### Which pressure gives AlGaIn2S6 (P-6m2) the wanted lattice parameter c

For AlGaIn2S6 (P-6m2), we look for the pressure at which the lattice parameter c equals 15.4149 Å to within 0.0080 Å. Each run uses MACE-MPA-0 in MACE. Runs are possible only at 0, 1, 2 and 3 GPa, so the answer is limited to these settings.

At 2 GPa, the first result is 15.2930 Å. The current result is too low, and pressure usually shortens the lattice parameters. The search accordingly continues with 0 GPa and obtains 15.4108 Å. With this, the target is met and the search is complete.